Which strain along [11-20] under uniaxial stress gives Sb2Te3 (R-3m) a transverse strain of 0.264 %? The tolerance is 0.050 %. Runs with LDA in CP2K settle this. The permitted settings are -1.5, -0.75, +0.75 and +1.5 %. Runs at other settings are not possible.

The first run, at -1.5 %, gives 0.491 %.

The result up to now is too high. The relevant fact is that a crystal that is stretched in one direction usually shrinks across it. This points toward +0.75 %. At +0.75 % the value is -0.254 %.

Drawing a straight line through the last two results gives about -0.81 %. The closest setting available is -0.75 %. It yields 0.247 %.

The target is met at -0.75 %. The value there is 0.247 %. The search used three runs.